# Which of the crystals that contain lanthanum has the wanted formation energy

Among 9 crystals that contain lanthanum, the question is which has a formation energy of −3.335 eV/atom, within 0.100 eV/atom. To answer it, candidates are calculated in turn with PBEsol in VASP. Previous calculations provide the volume per atom of each candidate. They are listed in the table below.

| candidate | volume per atom (Å³) |
|---|---|
| LaInPt (P-62m) | 23.2 |
| La2ScNiO6 (P4/mmm) | 11.9 |
| La3Pd2 (R-3) | 26.7 |
| LaTiO3 (cubic perovskite) | 11.9 |
| NaLaZn2Ag2 (Cm) | 21.3 |
| LaVN2 (P4/mmm) | 13.9 |
| Ba2LaNbCu2O8 (P4/mmm) | 13.3 |
| KLaCo2O6 (P4/mmm) | 10.8 |
| KLaZrTiO6 (I-4) | 12.7 |

For crystals that contain lanthanum, previous results suggest a simple guide: where the volume per atom is larger, the formation energy is mostly higher as well. The candidates are picked with this in mind.

1. We begin with KLaZrTiO6. Its formation energy comes out as −3.208 eV/atom.
2. The value is too high. A smaller volume per atom should help, so LaTiO3 (11.9 Å³) is next. Its result is −3.331 eV/atom.

That is within the tolerance of the target, and this crystal is the one we wanted.